### Searching among crystals that contain aluminium for a chosen band gap

Which of these 10 crystals that contain aluminium has a band gap of 0.922 eV, within 0.200 eV? To find out, we calculate the band gap candidate by candidate, with optB88-vdW in VASP. The crystal structures used here had been relaxed beforehand with PBE. Each candidate comes with a known mean atomic mass, listed here.

| candidate | structure | mean atomic mass (u) |
|---|---|---|
| RbAlH4 | I-4m2 | 19 |
| Al2O3 | C2/m | 20 |
| AlW3Mo2N6 | Cm | 71 |
| MnAl4Ni | I4/mmm | 37 |
| Al4SbAs3 | P-43m | 57 |
| Y2Al3In3N8 | Cmm2 | 45 |
| Al2W3MoN6 | Cm | 65 |
| TiTaAlC | R3m | 67 |
| Al2Cu | CdI2 type | 39 |
| Al5AsP4 | Imm2 | 33 |

In earlier results for crystals that contain aluminium, crystals whose mean atomic mass is higher mostly have a band gap that is smaller. This gives us a reasonable order in which to try the candidates.

1. We start the search with RbAlH4 and obtain 4.186 eV.
2. Since the value is too high, the next candidate should have a higher mean atomic mass. We take Al4SbAs3, with 57 u, which gives 0.791 eV.

This crystal is the one we were looking for, so the search ends here.